Which of these 13 crystals of three elements comes to a density of 3.4 g/cm³ within 0.2 g/cm³? Candidates are taken one at a time, with r2SCAN+D3(BJ) calculations in GPAW 26.7.0.

The mean atomic mass is available for all the candidates, as follows.

| candidate | mean atomic mass (u) |
|---|---|
| Al4As3P (Pmm2) | 45.46 |
| BaAl2C2 (P-3m1) | 43.06 |
| AlB7N8 (P-6m2) | 13.42 |
| MoPI (P6_3mc) | 84.61 |
| Al3As2P (P3m1) | 43.63 |
| Ba3AsN (Pm-3m) | 100.18 |
| ZrHf2S6 (P-3m1) | 71.17 |
| BiSI (Pnma) | 122.65 |
| NaHgP (P6_3mc) | 84.85 |
| AlB3N4 (Pmm2) | 14.43 |
| Mg3ICl5 (P31m) | 41.90 |
| LiAlS2 (P3m1) | 24.51 |
| BiSCl (Pnma) | 92.16 |

Previous results suggest that, for crystals of three elements, the density is mostly higher where the mean atomic mass is higher. Candidates are picked with this in mind. The first candidate is MoPI, and its density comes out as 6.7 g/cm³. That is too high, so a crystal with a lower mean atomic mass is next: AlB3N4, whose mean atomic mass is 14.43 u. It gives 2.3 g/cm³. Linear estimate from the last two results: a mean atomic mass of about 31.98 u. The closest remaining candidate is LiAlS2, at 24.51 u, which gives 2.1 g/cm³. LiAlS2 went the wrong way, contrary to the rule of thumb. Clearly mean atomic mass does not settle the matter on its own, and we carry on. As the result is below the target, the next candidate should have a higher mean atomic mass. Al4As3P, at 45.46 u, comes out at 3.4 g/cm³. That is the one. Four runs in all.